Among 11 crystals that contain tellurium, we searched for one with an effective hole mass of 0.096 mₑ to within 0.020 mₑ. Each candidate was calculated in turn with PBEsol as implemented in Quantum ESPRESSO.

The band gap of each candidate is known from earlier calculations and is listed below.

```
candidate    structure  band gap (eV)
MgZn2CdTe4          Pm           1.01
Zn3HgTe4          Amm2           0.50
MgZn2Cd2Te5       Imm2           1.06
Mg5Te4Se           I-4           2.29
Pb5Te2SeS2        I4mm           0.45
MgCd4Te5         I-4m2           0.92
Zn3PbTe2Se2         Cm           0.77
MgTe          wurtzite           2.39
Mg3Zn2CdTe6         Cm           1.32
LiTeH           Pmc2_1           1.77
Cd5TeSe4         I-4m2           0.34
```

Among crystals that contain tellurium, a larger band gap mostly goes with a larger effective hole mass, according to earlier results. We use this to guide the search.

Mg3Zn2CdTe6 was calculated first and gave an effective hole mass of 0.251 mₑ. The last result exceeded the target. We therefore moved to a smaller band gap and calculated Zn3PbTe2Se2 (0.77 eV), obtaining 0.573 mₑ. For Zn3PbTe2Se2, the result went in the wrong direction. The band gap alone therefore does not settle the outcome. Since the value was above the target, we chose a crystal with a smaller band gap. The choice was Cd5TeSe4, at 0.34 eV, which gave 0.114 mₑ. It is therefore the crystal that was looked for. The search required three runs.